Using PBEsol+D3 in GPAW, we search for the pressure at which the volume per atom of ZnCdSe2 (P-4m2) equals 22.478 Å³, give or take 0.090 Å³. Since calculations could be done at 0, 2, 4 and 6 GPa only, the question must be answered among these values.

We begin at 0 GPa and obtain 24.283 Å³. The value so far is too high. Since pressure lowers the volume per atom, the next setting to try is 4 GPa, which gives 22.998 Å³. Drawing a straight line through the last two results, we expect the target near 5.6 GPa. We therefore run at 6 GPa, the closest available setting, and obtain 22.474 Å³. This is within the tolerance, so the search ends here.